**The longitudinal speed of sound of crystals of space group Fm-3m that contain hydrogen and a search for a set value**

Among 14 crystals of space group Fm-3m that contain hydrogen, we look for one with a longitudinal speed of sound of 4.92 km/s, to within 0.20 km/s. Candidates are calculated one after another with PBEsol in VASP 6.6.1.

The volume per atom of every candidate is already known from earlier calculations. The table lists these values.

| candidate | volume per atom (Å³) |
|---|---|
| K2PtH6 | 14.54 |
| Cs2CdPbH6 | 16.99 |
| Rb2PtH6 | 16.61 |
| Ca2OsH6 | 10.18 |
| Sr2RuH6 | 11.83 |
| BaCaLi2H6 | 10.77 |
| Cs2PtH6 | 19.25 |
| Sr2FeH6 | 11.01 |
| Zn2FeH6 | 6.53 |
| Ba2RuH6 | 13.84 |
| Ca2FeH6 | 9.25 |
| Mg2RuH6 | 7.87 |
| Ca2RuH6 | 10.04 |
| Na2PtH6 | 10.53 |

For crystals of space group Fm-3m that contain hydrogen, earlier results link volume per atom and longitudinal speed of sound: where the volume per atom is larger, the longitudinal speed of sound is mostly lower. This trend guides the choice.

For the first candidate, Zn2FeH6, the result is 5.34 km/s. The result is too high. With a larger volume per atom of 7.87 Å³, Mg2RuH6 is next and gives 6.56 km/s. The step to Mg2RuH6 went the wrong way, contrary to the rule of thumb. The volume per atom is only part of the picture. Because the value exceeds the target, Sr2RuH6 is tried next, since its volume per atom of 11.83 Å³ is larger. It returns 4.70 km/s. Linear estimate for the volume per atom: about 11.36 Å³. The nearest remaining candidate, Sr2FeH6 at 11.01 Å³, gives 5.05 km/s. Its value matches the target of 4.92 km/s within the tolerance, so this is the crystal we were looking for.